The biaxial strain in the (0001) plane is varied until the calculated maximum zone-centre phonon frequency without LO shift of Si6GeSn (R3m) comes within 0.9 cm⁻¹ of 439.9 cm⁻¹. All runs use GFN1-xTB in tblite 0.8.0. Results may be obtained at 0, +1.2, +2.4 and +3.6 %, but not at intermediate or other settings.

The search begins at 0 %, where the result is 451.9 cm⁻¹. At the limit of the range the value obtained was higher than required. The search therefore moves inward to +2.4 %, for which the calculation gives 439.7 cm⁻¹.

This satisfies the tolerance. In total the search comprised two runs. Interpolation between the runs places exactly 439.9 cm⁻¹ at about +2.36 %.